Target: bulk modulus of 27.4 GPa (tolerance 3.0 GPa). Candidates: 9 crystals that contain aluminium. Method: MACE-MPA-0+D3(BJ), MACE 0.3.16, one candidate per run. Table: mean nearest-neighbour distance per candidate, from earlier calculations.

| candidate | structure | mean nearest-neighbour distance (Å) |
|---|---|---|
| Al5InAs5P | Cm | 2.4259 |
| AlIn7N8 | Cm | 2.0778 |
| AlHO2 | Pnma | 1.3737 |
| AlInCdO4 | R3m | 2.0045 |
| Al3Ga2InAs2P4 | P1 | 2.3891 |
| AlGaBi2O6 | R-3 | 2.0251 |
| Al4As3P | P-43m | 2.4032 |
| AlGa3In4Se4S4 | Pm | 2.4742 |
| MgAl2Ga2CdO8 | Imm2 | 1.9573 |

Earlier results for crystals that contain aluminium show that those with a larger mean nearest-neighbour distance mostly have a lower bulk modulus. This guides the choice of candidates.

MgAl2Ga2CdO8 is calculated first. Result: 172.0 GPa. The value is too high. AlGa3In4Se4S4, whose mean nearest-neighbour distance is larger at 2.4742 Å, is calculated next and gives 28.2 GPa. This is the crystal being searched for, and the search ends.